At which biaxial strain in the (100) plane does the band gap of HfPtS4 (P2/m) reach 0.552 eV, within 0.010 eV? This is determined by calculations with rev-vdW-DF2 in VASP. No settings other than -3.6, -2.4, -1.2 and 0 % were considered in the calculations.

The first run, at 0 %, gives 0.663 eV. The extreme setting used first gave too high a value. Consequently, only the settings on one side were left to be tried, and the run with -1.2 % followed, yielding 0.621 eV.

The target is estimated at about -3.2 % by a straight line through the two latest runs. The nearest setting that can be used is -3.6 %, and it gives 0.458 eV. A straight line through the last two runs reaches the target at about -2.2 %. The nearest available setting is -2.4 %, which gives 0.547 eV. This value lies within the tolerance, so the search was concluded after four runs.